This report tracks a search: we vary the pressure for Li5Cl2F3 (R-3m) until its minimum direct gap reaches 5.70 eV within 0.01 eV, calculating with LAK in VASP. The crystal structures come from an earlier relaxation with r2SCAN. We restrict the search to 0, 1.5, 3 and 6 GPa, since the setup allows runs at these settings only.

Our first run uses 1.5 GPa and returns 5.55 eV. Too low so far. To learn which way to go, we add a run at 6 GPa, which gives 5.70 eV. This is within the tolerance, so the search ends.